The minimum direct gap of ZnCdH2F2 (Cmmm) depends on the pressure. We look for the setting that gives 0.731 eV, within 0.020 eV. Each run uses PBEsol in VASP. We can run the calculation only at 0, 5, 10 and 15 GPa.

The first run, at 10 GPa, gives 0.841 eV. The value is too high. One run does not show which way to go, so we try 15 GPa. It gives 0.722 eV. This is close enough. We end the search here. We interpolate between the runs. Exactly 0.731 eV comes at about 14.62 GPa.